# Searching crystals of three elements for a wanted formation energy

Which of 13 crystals of three elements has a formation energy of -0.50 eV/atom, within 0.10 eV/atom? The formation energy is calculated with MACE-MPA-0+D3(BJ) in MACE, one candidate at a time.

Known from earlier calculations, the volume per atom of each candidate is given in the following table.

```json
[
  {"candidate": "SnPbI6", "structure": "R3", "volume per atom (Å³)": 41.543},
  {"candidate": "NaTaS3", "structure": "R3c", "volume per atom (Å³)": 20.945},
  {"candidate": "Mg5ZnO6", "structure": "Cmmm", "volume per atom (Å³)": 9.437},
  {"candidate": "GeBiTe3", "structure": "R-3", "volume per atom (Å³)": 32.179},
  {"candidate": "YScN2", "structure": "C2", "volume per atom (Å³)": 12.915},
  {"candidate": "Bi3SbS6", "structure": "R-3m", "volume per atom (Å³)": 25.258},
  {"candidate": "Ga3AsP2", "structure": "Imm2", "volume per atom (Å³)": 21.066},
  {"candidate": "Zn4Se3S", "structure": "Cm", "volume per atom (Å³)": 21.957},
  {"candidate": "CuAgCl2", "structure": "P4/mmm", "volume per atom (Å³)": 18.887},
  {"candidate": "LiTaO3", "structure": "R-3c", "volume per atom (Å³)": 10.724},
  {"candidate": "Si3GeO8", "structure": "C2", "volume per atom (Å³)": 14.251},
  {"candidate": "MgZnO2", "structure": "C2/m", "volume per atom (Å³)": 9.641},
  {"candidate": "Al2SbP", "structure": "Cm", "volume per atom (Å³)": 23.926}
]
```

In earlier results for crystals of three elements, crystals with a larger volume per atom mostly show a higher formation energy. That is the rule used here to select candidates.

The search begins with Si3GeO8, whose formation energy is -2.69 eV/atom. The result is too low, so the search moves to a larger volume per atom. For GeBiTe3, with 32.179 Å³, the value is -0.16 eV/atom. That is too high, so the next candidate should have a smaller volume per atom: Bi3SbS6, with 25.258 Å³. It gives -0.45 eV/atom. This crystal matches the target of -0.50 eV/atom within the tolerance, so it is the one we were looking for.